Which value of the pressure gives BiSbO4 (P-4m2) the wanted lattice parameter a

The aim was a lattice parameter a of 3.6291 Å for BiSbO4 (P-4m2), within 0.0040 Å, by varying the pressure. Calculations used PBE in GPAW 26.7.0. Only 0, 4, 8 and 12 GPa are available as settings for the runs.

We started at 0 GPa. This gives 3.6809 Å. The current result is too high. Because pressure usually shortens the lattice parameters, the search moved to 4 GPa, which gave 3.6524 Å. The linear estimate is 7.3 GPa. The nearest setting we can use is 8 GPa. It gives 3.6287 Å. This is within the tolerance, and the search ends.